Which of 9 films that contain gallium has an ionisation energy of 6.115 eV, within 0.050 eV, was determined by calculating the ionisation energy of the candidates one by one with PBEsol in VASP 6.6.1. For each candidate, the band gap obtained in earlier calculations is summarized in the table below.

```
candidate,crystal structure,film,band gap (eV)
GaAgAsBr(010),Cc,8.3 Å,1.1
Ga4CdAs4S(11-20),R3m,4.0 Å,1.7
AlGa3As3P(11-20),R3m,7.9 Å,1.0
AlGaS3(001),C2/m,13.5 Å,1.3
Ga2AsN(11-20),P3m1,7.1 Å,0.6
Al3Ga2InN6(010),Cm,14.4 Å,2.1
GaCuO2(100),Pna2_1,8.0 Å,0.4
AlGa2Sb2As(11-20),P3m1,8.5 Å,0.7
AlGa2N3(010),Immm,6.2 Å,0.4
```

Among films that contain gallium, a larger band gap has been found in earlier results to go mostly with a higher ionisation energy, and the selection was guided accordingly.

The calculation for Ga2AsN(11-20), chosen as the first candidate, yielded 4.978 eV. A crystal with a larger band gap was required, since the result was too low. For Ga4CdAs4S(11-20), with 1.7 eV, the calculation yielded 5.345 eV. The result lay below the target. Accordingly, a candidate with a larger band gap was selected, namely Al3Ga2InN6(010) (2.1 eV), which gave 6.081 eV. Since this result lies within the tolerance, the search was concluded with this crystal.